**Finding the biaxial strain in the (0001) plane that gives SiC3 (R3m) the wanted density**

I looked for the biaxial strain in the (0001) plane that brings the density of SiC3 (R3m) to 3.214 g/cm³, within 0.007 g/cm³, using PBEsol in GPAW 26.7.0. Runs are limited to -0.75, 0, +0.75 and +1.5 %, and no other settings are available.

First run: 0 %, giving 3.301 g/cm³.

The value so far is too high. Since stretching a crystal usually lowers its density, the next setting to try is +1.5 %, which gave 3.215 g/cm³.

Good enough, as it's inside the tolerance, and the search ends there.